For Cd6SeS5 (Cm), the share of S replaced by Te is varied until the lattice parameter a comes to 15.345 Å within 0.070 Å. Runs use LAMMPS with Stillinger-Weber. Each run must use one of the following settings: 0, 20, 60, 80 and 100 %.

Run 1 at 20 %: 15.596 Å. The value is too high. With only one run the direction is unknown, so the next run probes 80 % and gives 16.478 Å. The linear estimate from the last two runs is about 3 %. The next run uses the nearest available setting, 0 %, and gives 15.350 Å. The result lies within the tolerance of the target, and the search stops after three runs.